The aim is to find the biaxial strain in the (001) plane at which LiInTe2 (I-42d) has a band gap of 1.415 eV, to within 0.005 eV. Calculations were carried out with revPBE+D3(BJ) in Quantum ESPRESSO. The geometries were taken from an earlier relaxation performed with PBE. Only the following settings can be computed: 0, +1.5, +3 and +4.5 %.

The value obtained at +4.5 %, the starting point, is 1.389 eV. With the first run at the outermost setting and its value too low, only settings on the opposite side are left to consider. The next run, at +1.5 %, gives 1.450 eV.

A linear estimate from the last two results places the target near +3.2 %, so the next run is made at +3 %, yielding 1.418 eV. As this lies within the tolerance around the target value, 1.415 eV, the search stops here after three runs.